At which pressure does B6AsN5 (Cm) attain a lattice parameter c of 6.4972 Å, within a tolerance of 0.0050 Å? Calculations with r2SCAN in the unnamed code are used to answer this. Calculations are available only at the following settings: 0, 4, 8 and 12 GPa.

Starting at 0 GPa, the value obtained is 6.5338 Å.

At this stage the result is too high. It is known that pressure usually shortens the lattice parameters. The search therefore moves to 4 GPa, where the calculated value is 6.4978 Å.

This value agrees with the target of 6.4972 Å within the tolerance, so no further run is required.